Screening crystals that contain phosphorus by mean nearest-neighbour distance

We search 13 crystals that contain phosphorus for one with a mean nearest-neighbour distance of 2.39 Å within 0.03 Å, calculating the mean nearest-neighbour distance with SevenNet-0 in SevenNet for one candidate at a time.

The table below lists the mean atomic mass of each candidate, which is known beforehand.

| candidate | structure | mean atomic mass (u) |
|---|---|---|
| Al5GaP3N3 | Cm | 28.3 |
| LaYCo4P4 | C2/m | 58.7 |
| Al3GaIn2P5N | P31m | 45.8 |
| Al6AsP5 | P-4m2 | 32.6 |
| In2AsP | R3m | 83.9 |
| AgPS3 | C2/m | 47.0 |
| NaLaCd4P4 | P2/m | 73.5 |
| Ga2In3AsP4 | R3m | 68.3 |
| In8As5P3 | Amm2 | 86.6 |
| Al6PN5 | P3m1 | 21.9 |
| Ga2In2As3P | Cm | 78.1 |
| BaSr3Mg2P3Cl3 | Cm | 54.0 |
| AlIn4Sb2P3 | Cm | 82.3 |

Among crystals that contain phosphorus, a higher mean atomic mass mostly goes with a larger mean nearest-neighbour distance in earlier results. We use this trend to choose the next candidate. A first calculation for In8As5P3 gives 2.61 Å. Being above the target, this points to a crystal with a lower mean atomic mass, and Ga2In3AsP4, at 68.3 u, yields 2.47 Å. A linear estimate from the last two points suggests a mean atomic mass near 57.8 u. The closest remaining candidate is LaYCo4P4, at 58.7 u, giving 2.39 Å. This crystal meets the requirement, and no further candidates need checking.